Matching a required mean nearest-neighbour distance within a set of crystals of space group Fm-3m that contain oxygen

I ask which of 15 crystals of space group Fm-3m that contain oxygen has a mean nearest-neighbour distance of 2.15 Å, within 0.01 Å, and calculate the mean nearest-neighbour distance one candidate at a time with MACE-MPA-0 in MACE.

Each candidate's mean atomic mass is known in advance, as listed in the following table.

| candidate | mean atomic mass (u) |
|---|---|
| BaSrPb2O6 | 73.5 |
| Ba2MgWO6 | 57.9 |
| La2TiZnO6 | 48.7 |
| Ba2FeBiO6 | 63.5 |
| Ti2SnPbO6 | 51.8 |
| Ca2LiReO6 | 36.9 |
| Sr2ZrGeO6 | 43.5 |
| Ba2ScRuO6 | 51.7 |
| Ba2TaBiO6 | 76.1 |
| TaAlGe2O6 | 44.9 |
| Sr2TiGeO6 | 39.2 |
| HfNbPb2O6 | 78.2 |
| Sr2HfGeO6 | 52.2 |
| ScCd2SbO6 | 48.8 |
| BaSrRu2O6 | 52.3 |

Among crystals of space group Fm-3m that contain oxygen, a higher mean atomic mass has mostly gone with a larger mean nearest-neighbour distance in earlier results, and I rely on this to choose among the candidates. I start with Ba2MgWO6, whose mean nearest-neighbour distance comes out as 2.17 Å. With the result above the target, I move to BaSrRu2O6, whose mean atomic mass of 52.3 u is lower. The calculation gives 2.18 Å. The result for BaSrRu2O6 moved away from the target, against the rule of thumb, so the mean atomic mass is not all that matters. With the result above the target, I move to La2TiZnO6, whose mean atomic mass of 48.7 u is lower. The calculation gives 2.12 Å. Following a straight line through the last two results, the target should lie near a mean atomic mass of 50.5 u. The closest remaining candidate, Ba2ScRuO6 at 51.7 u, gives 2.19 Å. The last two results, joined by a straight line, place the target at a mean atomic mass of roughly 50.0 u. I take ScCd2SbO6, whose mean atomic mass of 48.8 u is closest, and obtain 2.15 Å. This crystal matches the target of 2.15 Å within the tolerance, so it is the one I was looking for. The search took five runs.